## Which of the crystals of space group P4/mmm comes closest to a target volume per atom?

Among 11 crystals of space group P4/mmm, one with a volume per atom of 13.8 Å³, within 0.9 Å³, is to be found. Candidates are calculated one by one with r2SCAN in the unnamed code.

We already know the mean atomic mass of all candidates:

| candidate | mean atomic mass (u) |
|---|---|
| Bi | 209.0 |
| Ti3Al5 | 34.8 |
| FeSi2 | 37.3 |
| RbZn4S3 | 55.4 |
| CuO | 39.8 |
| AlFe | 41.4 |
| FeCo3 | 58.2 |
| KZnF3 | 32.3 |
| CsPbI2Br | 134.8 |
| Mg2SO | 24.2 |
| RbAgBr2 | 88.3 |

We can be guided by a trend seen before in crystals of space group P4/mmm: those with a higher mean atomic mass mostly have a larger volume per atom. For the first candidate, RbZn4S3, we obtain a volume per atom of 23.1 Å³. This is too high, so we turn to a crystal with a lower mean atomic mass: KZnF3, with 32.3 u. It gives 13.3 Å³. This is the crystal we were looking for, so the search ends after two runs.